Which of 9 crystals that contain boron has an effective hole mass of 0.250 mₑ, to within 0.050 mₑ? Calculations with r2SCAN in VASP 6.6.1, one candidate at a time, answer this.

Earlier calculations provide the band gap for every candidate, shown here.

| candidate | structure | band gap (eV) |
|---|---|---|
| AlGa4BN6 | P3m1 | 2.882 |
| Al2BN3 | P6_3mc | 4.953 |
| Al2BAsP2 | I-4m2 | 1.013 |
| Sc5BN6 | R32 | 2.038 |
| KBe2BO3F2 | R32 | 6.983 |
| BN | wurtzite | 5.722 |
| ScAl2B5As8 | Cm | 0.401 |
| Al2B3P2N3 | Cm | 1.097 |
| Na3BSe3 | C2/c | 2.452 |

Among crystals that contain boron, a larger band gap has mostly gone with a larger effective hole mass in earlier results. We use this to choose the next candidate.

1. Starting with Sc5BN6, the result is 0.705 mₑ.
2. Too high, then, so we look for a smaller band gap and pick ScAl2B5As8 (0.401 eV). The result is 0.234 mₑ.

This is the crystal in question, found after two runs.